Tuning HfO2 (P4_2/nmc) to a wanted volume per atom by varying the biaxial strain in the (001) plane

We want the biaxial strain in the (001) plane at which HfO2 (P4_2/nmc) has a volume per atom of 11.510 Å³, give or take 0.020 Å³. The runs below use PBE in VASP. For this one, runs can be done at -0.75, 0, +0.75 and +1.5 % and nowhere in between.

At 0 % the result is 11.223 Å³. At this point the result is too low. The physics helps here: stretching a crystal usually gives it more volume. So +1.5 % is the sensible next step, and it returns 11.498 Å³. That meets the target within the tolerance, and the search ends here.